This part of the report searches 11 crystals of space group C2/m for one with a density of 8.36 g/cm³, within 0.30 g/cm³, and the density of each candidate is calculated in turn with PBE in CP2K.

For each candidate, the mean atomic mass is already known, as shown in the table below.

| candidate | mean atomic mass (u) |
|---|---|
| NaNiO2 | 28.4 |
| HgPtSe2 | 138.4 |
| Ta2MnSnO8 | 55.3 |
| Ge3Sn2Se5 | 85.0 |
| Zr4HfN5 | 61.3 |
| Sr2ZrCN4 | 41.8 |
| IrTe2 | 149.1 |
| Li2Au5 | 142.7 |
| MgPbC2N4 | 38.9 |
| Nb3Mo4 | 94.6 |
| Ta3VC4 | 80.2 |

Since earlier results for crystals of space group C2/m show that a higher mean atomic mass generally comes with a higher density, this was used as a guide in the search.

1. I started with Ge3Sn2Se5, and its density comes out as 5.68 g/cm³.
2. Since the result is too low, I chose a crystal with a higher mean atomic mass next, namely HgPtSe2 (138.4 u), and it gives 8.18 g/cm³.

That is within the tolerance, which identifies this crystal as the one being searched for.